## What biaxial strain in its plane gives ZrHf2S6 (single layer) the ionisation energy we are after

Our target is an ionisation energy of 6.393 eV for ZrHf2S6 (single layer), within 0.009 eV, and the setting to vary is the biaxial strain in its plane. Each run is a PBEsol calculation in GPAW 26.7.0. Only certain settings are open to the calculations here, namely -0.75, 0, +0.75 and +1.5 %.

Starting at 0 %, we obtain 6.330 eV. Too low, then. Since one result says nothing about the direction of change, a further run follows at +1.5 %, producing 6.440 eV.

The linear estimate from the two latest runs is about +0.86 %. Running at +0.75 %, the nearest possible setting, gives 6.387 eV. Close enough to the target of 6.393 eV, that result ends the search.